**A search over crystals of space group Imm2 for a given maximum zone-centre phonon frequency without LO shift**

Using PBEsol in VASP 6.6.1, the maximum zone-centre phonon frequency without LO shift of 13 crystals of space group Imm2 is calculated one at a time until one comes to 231.5 cm⁻¹, within 20.0 cm⁻¹. The table below lists the mean nearest-neighbour distance for each candidate, taken from earlier calculations.

```
candidate  mean nearest-neighbour distance (Å)
Sc2AlN3                                  1.973
ScAlInN3                                 2.125
CdHg2Te2S                                2.693
AlIn2As3                                 2.516
Ga3SbAsP                                 2.455
MgZn2Se3                                 2.462
AlIn2P3                                  2.424
Si5Ge                                    2.358
BaSrZr2O6                                2.195
TaMoC2                                   2.186
AlGaInP3                                 2.397
KNO2                                     1.644
AlIn2Sb3                                 2.720
```

In earlier results for crystals of space group Imm2, the ones with a larger mean nearest-neighbour distance were mostly the ones whose maximum zone-centre phonon frequency without LO shift was lower, and that guided the order of the search.

1. Starting with KNO2, the result was 1332.1 cm⁻¹.
2. Too high, so the search moved to a larger mean nearest-neighbour distance. The next candidate, CdHg2Te2S with 2.693 Å, gave 235.9 cm⁻¹.

Since that is close enough to 231.5 cm⁻¹, this crystal is the one the search was meant to find, and the search ends after two runs.